**Minimum direct gap among crystals of space group R3m**

The target is a minimum direct gap of 1.2 eV, within 0.1 eV, among 10 crystals of space group R3m. Each candidate is calculated in turn with HSE06@PBE, using GPAW 26.7.0. Structural relaxation preceded these calculations and was done with PBEsol. For every candidate the mean atomic mass is already available:

```
candidate,mean atomic mass (u)
Zn2AsI,83.15
Na2Li2TeSe,44.41
CsLiTa2O6,59.77
PtSn3SeS7,71.22
SrHfO3,62.82
In2O3,55.53
SiPbC2,64.83
BaSrBrN,79.72
CaSbCN,46.96
CsGeI3,117.25
```

For crystals of space group R3m, earlier results show that the minimum direct gap is mostly smaller where the mean atomic mass is higher. This rule guides which candidate comes next.

1. Starting with PtSn3SeS7 gives 1.5 eV.
2. Since the result exceeds the target, BaSrBrN follows, its mean atomic mass being higher at 79.72 u. The result is 2.6 eV.
3. Contrary to the rule of thumb, BaSrBrN lands further from the target. Other factors besides mean atomic mass play a part. With the result too high, Zn2AsI is chosen for its higher mean atomic mass of 83.15 u. It returns 1.2 eV.

That value meets the target of 1.2 eV, so this crystal is the one looked for.